## Finding the right band gap among crystals that contain zinc

Goal: find which of 15 crystals that contain zinc has a band gap of 1.087 eV, within 0.090 eV. We calculate the band gap one candidate at a time with PBE in CP2K 2026.2. From earlier calculations we already know the mean nearest-neighbour distance for every candidate. Here they are:

| candidate | structure | mean nearest-neighbour distance (Å) |
|---|---|---|
| Zn2In2O5 | P6_3/mmc | 2.049 |
| MgZn3S4 | P3m1 | 2.372 |
| ZnCdO2 | P4/mmm | 2.294 |
| ZnPbSe2 | R-3m | 2.832 |
| Zn7Se2S5 | R3m | 2.379 |
| MgZn2Cd2S5 | C2/m | 2.570 |
| Sr2ZnMoO6 | Fm-3m | 2.129 |
| ZnCd2SeS2 | P3m1 | 2.522 |
| VZn3 | Cu3Au type | 2.709 |
| ZnCdSnO4 | Pmc2_1 | 2.040 |
| Zn2Cd2SeS3 | P3m1 | 2.445 |
| ZnCd3S4 | P-43m | 2.457 |
| Zn3Cd4Te6Se | R3m | 2.722 |
| Zn2Ge2As3P | C2 | 2.426 |
| V2ZnCdO7 | C2 | 1.800 |

For crystals that contain zinc, past results show mean nearest-neighbour distance and band gap mostly moving in opposite directions: a larger mean nearest-neighbour distance, a smaller band gap. That steers the search.

Starting with ZnCd2SeS2: 0.556 eV. That falls short. Trying a smaller mean nearest-neighbour distance with MgZn3S4 (2.372 Å) gives 2.139 eV. Drawing a straight line through the two latest points suggests a mean nearest-neighbour distance near 2.472 Å. So next is ZnCd3S4 (2.457 Å): 1.135 eV. That settles it: this is the crystal we were looking for.